# Finding a crystal with a target ionisation energy among films that contain fluorine

Using VASP with LDA, we calculate the ionisation energy of 9 films that contain fluorine one by one until one comes to 5.47 eV, within 0.20 eV. Before these calculations, all structures were relaxed with a different method, PBEsol. Earlier calculations already provide the band gap for every candidate, listed here.

```
candidate       crystal structure                    film  band gap (eV)
SnPbF4(001)                     –  8 Å, Sn at the surface          3.712
BaIF(100)                  P4/nmm                  13.8 Å          3.674
SrCa2F6(100)               I4/mmm                   7.8 Å          5.766
CaF2(001)                    Pnma                   3.5 Å          7.409
SrCdF4(11-20)                R-3m                   7.9 Å          3.924
CsF(110)                rock salt                  10.5 Å          4.386
NaAsF6(001)                 Fm-3m                   4.0 Å          5.277
Sr2Ca2H7F(010)                  –  14 Å, F at the surface          2.685
BaCdAsF(100)               P4/nmm                   8.8 Å          0.898
```

Among films that contain fluorine, a larger band gap has mostly gone with a higher ionisation energy in earlier results, and the search uses this as a guide.

Starting with SrCa2F6(100), we obtain 7.07 eV.

To bring the value down, the next candidate has a smaller band gap. This is SrCdF4(11-20) at 3.924 eV, giving 7.01 eV.

Since the value is above the target, we turn to Sr2Ca2H7F(010), with a smaller band gap of 2.685 eV. It returns 4.02 eV.

The straight line through the last two results reaches the target at a band gap of about 3.286 eV. Next is BaIF(100), whose band gap of 3.674 eV is nearest, and the result is 5.38 eV.

This is within the tolerance, so this crystal is the one sought.